Finding the strain along [100] under uniaxial stress at which Al2SbP (P-4m2) reaches a wanted transverse strain

Using Quantum ESPRESSO with PBEsol, we search for the strain along [100] under uniaxial stress at which the transverse strain of Al2SbP (P-4m2) equals -0.24 %, allowing 0.05 %. Runs can be performed at -2, -1, +1 and +2 %, but not at any intermediate setting.

We start at -1 %, which gives 0.25 %. So far the value is too high. We know that a crystal that is stretched in one direction usually shrinks across it, so the search continues with +1 % and obtains -0.27 %. This lies within the tolerance, which completes the search.